Adjusting the share of Sb replaced by P until GaSb (zinc blende) has the required entropy at 298 K

I looked for the share of Sb replaced by P at which the entropy at 298 K of GaSb (zinc blende) hits 33.2 J/(K·mol of atoms) (tolerance 0.6 J/(K·mol of atoms)), using PBEsol in VASP 6.6.1. Runs are only available at 0, 25, 50, 75 and 100 %.

I started at 75 % and got 29.6 J/(K·mol of atoms). Too low, but one run can't show which way to move. A second run at 50 %: 32.8 J/(K·mol of atoms). That meets the target of 33.2 J/(K·mol of atoms) within the tolerance, so no further runs are needed.